Picking one of the crystals of three elements by its band gap

The goal is a band gap of 0.697 eV, within 0.060 eV. The candidates are 14 crystals of three elements. We calculate them one after the other with PBE+SOC, using the unnamed code. For every candidate, the mean atomic mass is known in advance. Here it is.

```
candidate         structure  mean atomic mass (u)
CaY6Ag                P-6m2                  85.2
TaSiC2               P6_3mc                  58.3
GePb3C2                P3m1                 119.7
CsSnCl3    cubic perovskite                  71.6
Y6ZnAg                P-6m2                  88.3
Cd2SeS                 P3m1                  84.0
Zn2SeS                 P3m1                  60.4
NaLiTe               P4/nmm                  52.5
TiNiSi         half-Heusler                  44.9
HfTi2N3                P2/m                  52.7
LiNbO2             P6_3/mmc                  33.0
TiPtSi         half-Heusler                  90.3
CsSnF3     cubic perovskite                  61.7
TaMo2N3            P6_3/mmc                  69.1
```

This rule holds for crystals of three elements in earlier results: if the mean atomic mass is higher, the band gap is mostly smaller. It guides the search. For NaLiTe, the first candidate, the band gap is 1.994 eV. The result is too high. Next comes a crystal with a higher mean atomic mass. We take TiPtSi (90.3 u) and get 0.746 eV. The search ends here, after two runs. This is the crystal we looked for.